Finding the isotropic strain at which Mo (bcc) reaches a target volume per atom

Find the isotropic strain at which Mo (bcc) has a volume per atom of 14.38 Å³, within 0.09 Å³. The runs use PBEsol in the unnamed code. Runs are possible only at -3, -2.5, -2, -1.5, -1, -0.5, 0, +0.5, +1, +1.5, +2, +2.5 and +3 %.

A first run at +0.5 % yields 15.56 Å³. So far the result is too high, and a stretched lattice has more volume per atom. This points to -2 %, which gives 14.43 Å³. Close enough to 14.38 Å³, within the tolerance. Done.